### Finding the pressure that gives BaZrAl2O6 (R32) a target lattice parameter c

The question addressed here is what pressure gives BaZrAl2O6 (R32) a lattice parameter c of 13.234 Å, to within 0.010 Å. Each step is a calculation with PBE, carried out in VASP 6.6.1. The available settings are limited to 0, 2, 4 and 6 GPa.

The search begins at 4 GPa, which yields 13.174 Å.

The value so far is too low. Since pressure usually shortens the lattice parameters, the next run used 0 GPa, which gave 13.313 Å.

A straight line through the last two runs reaches the target at about 2.3 GPa. The nearest available setting is 2 GPa, which gives 13.240 Å.

As this is close enough to the target of 13.234 Å, no further runs were needed.